### Finding the biaxial strain in the (001) plane that gives HfO2 (P2_1/c) a target strain normal to the plane

The question is at which biaxial strain in the (001) plane the strain normal to the plane of HfO2 (P2_1/c) reaches 1.5 %, within 0.2 %. I approached it with PET-OMat-S calculations in UPET 0.3.1. The available settings are limited to -2, -1, +1 and +2 %, so the answer has to be taken from among these.

At +1 %, the calculation gives −0.9 %.

At this point the result is too low. It is known that a crystal that is stretched in a plane usually gets thinner across it, so the search moves to −1 %. This gives 0.9 %.

Drawing a straight line through the two most recent points puts the target near −1.7 %, so the next run is at −2 %, the closest setting available, and it yields 1.9 %.

The target of 1.5 % falls between the results obtained at the neighbouring settings −2 % and −1 %. Neither is within the tolerance, so no setting is found. The closest result is the one for −2 %, namely 1.9 %. A linear estimate between the two points gives about −1.6 %.